### Tuning the volume per atom of HfTiS2O2 (Cmmm) by pressure

At which pressure does HfTiS2O2 (Cmmm) have a volume per atom of 14.4 Å³, within 0.1 Å³? To be answered by PBE calculations in CP2K. Runs are available only at 0, 4, 8, 12 and 16 GPa.

Run 1, at 8 GPa: 14.8 Å³. Because pressure lowers the volume per atom, a value that is too high calls for a step toward 12 GPa. Run at 12 GPa: 14.5 Å³. This is within the tolerance around the target of 14.4 Å³, so the search ends here after two runs.